Target: a substitution energy of 2.553 eV, within 0.100 eV, among 9 bismuth-doped crystals that contain sulfur. Each candidate is calculated in turn using r2SCAN+D3(BJ) in the unnamed plane-wave code. The table sets out the change in volume per atom of every candidate, as known from earlier calculations.

```
candidate	crystal structure	defect	change in volume (%)
Ga2TeS2	I4_1md	Bi-doped, cell of 40 atoms	0.15
CdSbS2Br	C2/m	Bi-doped, cell of 30 atoms	3.33
WSeS	P-6m2	Bi-doped, cell of 24 atoms	2.45
NbMoS4	Cm	Bi-doped, cell of 36 atoms	1.49
As2S3	P2_1/c	Bi-doped, cell of 40 atoms	0.93
Pt4Te7S	P3m1	Bi-doped, cell of 36 atoms	0.29
PtTeS	P-3m1	Bi-doped, cell of 24 atoms	0.44
TaS2	R-3m	Bi-doped, cell of 24 atoms	2.95
Nb2Sn2SeS7	P3m1	Bi-doped, cell of 36 atoms	3.01
```

Earlier results suggest that, within bismuth-doped crystals that contain sulfur, the substitution energy is mostly higher where the change in volume per atom is larger. This informs the next choice.

The search starts with Bi-doped PtTeS, which gives 0.180 eV.

The last result is too low, so a crystal with a larger change in volume per atom comes next: Bi-doped TaS2, at 2.95 %. It gives 2.599 eV.

Close enough to 2.553 eV, so this crystal is the one looked for.